I wanted to know at which biaxial strain in the (001) plane the density of Si11Ge5 (Pm) reaches 3.233 g/cm³, within 0.005 g/cm³. I answered this with calculations using PBE in CP2K. Only the settings -1, -0.5, 0, +0.5 and +1 % are open to calculation here.

I started at 0 %, which gives 3.256 g/cm³. The current value is too high. From physics, stretching a crystal usually lowers its density. The next setting is therefore +1 %, and there the value is 3.203 g/cm³. Drawing a straight line through the last two points puts the target at about +0.43 %. At +0.5 %, the closest available setting, the result is 3.230 g/cm³. I accepted this value, since it lies within the tolerance, and made no further runs.